Selecting from crystals of four elements by minimum direct gap

Which of the 15 crystals of four elements reaches a minimum direct gap of 1.29 eV, within 0.10 eV, follows from calculations with r2SCAN in VASP, run for one candidate at a time. The geometries rest on a prior relaxation with PBEsol, a different method from the one used for the values. The table below gives the known mean atomic mass for all candidates.

| candidate | mean atomic mass (u) |
|---|---|
| SrAgSF (P4/nmm) | 62 |
| Na5InSe2S2 (P2_1) | 45 |
| CdSnH2O4 (Pm) | 37 |
| Cs2Ge2I3Cl3 (P-4m2) | 90 |
| BaZrAl2O6 (R32) | 38 |
| ScGaAsN (P3m1) | 51 |
| ZrHfGe2O8 (P422) | 45 |
| LiScZr2O6 (I-42m) | 33 |
| CsReN2F2 (C2/c) | 64 |
| La2HSe2I (Pmm2) | 94 |
| GaHgSe2Br (P2/m) | 102 |
| MgZn2Se2S (Cmc2_1) | 58 |
| SrCaTi2O6 (Fm-3m) | 32 |
| YAlGa2N4 (P3m1) | 39 |
| K4NbBiCl12 (R-3m) | 49 |

Earlier results for crystals of four elements show that those with a higher mean atomic mass mostly have a smaller minimum direct gap. This guides the choice of candidates.

YAlGa2N4 comes first and gives 2.51 eV. The result exceeds the target. The search moves to a higher mean atomic mass and takes SrAgSF (62 u), which gives 1.77 eV. That is too high, so the next candidate has a higher mean atomic mass: CsReN2F2, with a mean atomic mass of 64 u. It gives 1.26 eV. This matches the target of 1.29 eV, and the search ends after three runs.